For ScAuSn (half-Heusler), the goal is a lattice parameter a of 6.2010 Å within 0.0100 Å, and PBEsol calculations in the unnamed plane-wave code are used to find the share of Sn replaced by Ge that achieves it. Runs were possible at 0, 25, 50, 75 and 100 % and at no other settings, which limits the question to these points.

We begin at 0 %, which yields 6.4203 Å. With the first run at a limit of the range and its value too high, the search could move in one direction only. It turned next to 25 %, and the result was 6.3668 Å. Since the last change was in the right direction but too small, we go further to 50 % and obtain 6.3117 Å.

The last step went the right way but not far enough, so the next run is at 75 %, further on. It gives 6.2554 Å. A straight line through the last two runs reaches the target at about 99 %. The nearest available setting is 100 %, which gives 6.1954 Å. The value is therefore acceptable, and the search concludes after five runs in total.